This search determined the share of Mg replaced by Ga at which the volume per atom of MgBe3 (P-6m2) equalled 11.114 Å³ within 0.010 Å³, using PBEsol in VASP. The runs were restricted to the following settings: 0, 33.3, 66.7 and 100 %.

Starting at 0 %, the calculation returned 11.550 Å³. At the outermost setting, the first run had returned a value above the target. The search continued on the one remaining side with 66.7 %, which gave 11.082 Å³. The results at 0 % and 66.7 % fell on either side of the target, so 33.3 %, between them, was chosen next. The result was 11.111 Å³. This lay within the tolerance, and no further settings were tried.